My question here is which of 11 crystals that contain aluminium reaches a minimum direct gap of 3.73 eV, with a tolerance of 0.20 eV. I answered it by calculating candidates one after another with HSEsol in VASP. I did not relax the structures with the method used for the properties but beforehand, with LDA.

The table below gives the mean atomic mass of every candidate, which was known before the search began.

```
candidate    structure  mean atomic mass (u)
Al2AsP            P3m1                  40.0
GaAlSb2           P3m1                  85.1
Al3Ga3Sb5As       P3m1                  81.2
Al2InSb3          P3m1                  89.0
Al3Sb2As         I-4m2                  66.6
YAlO3             P3m1                  32.8
AlIn2Sb3          P3m1                 103.7
AlCuO2        P6_3/mmc                  30.6
ScAlCu2O4        P-3m1                  32.9
AlN           wurtzite                  20.5
Al3In2As5          R3m                  68.5
```

For crystals that contain aluminium, previous results indicate that the minimum direct gap is mostly smaller when the mean atomic mass is higher. This tells me which candidate to take next.

I began with AlCuO2, for which the minimum direct gap comes out as 4.01 eV. Too high. The next choice is therefore ScAlCu2O4, with a higher mean atomic mass of 32.9 u. Its result is 3.63 eV. With this, I have found the crystal sought. The search took two runs.